Calculations with PET-OMAD-S, carried out in UPET 0.3.1, are used to find the biaxial strain in the (0001) plane at which GaN (wurtzite) has a volume per atom of 11.29 Å³, to within 0.01 Å³. At settings other than -0.5, 0, +0.5 and +1 %, no runs could be done.

The first run, at 0 %, gives 11.38 Å³.

The current result is too high, and stretching a crystal usually gives it more volume. This fixes the side on which the next setting is chosen. At −0.5 % the calculation gives 11.29 Å³. Since this value satisfies the tolerance, the search terminates after two runs.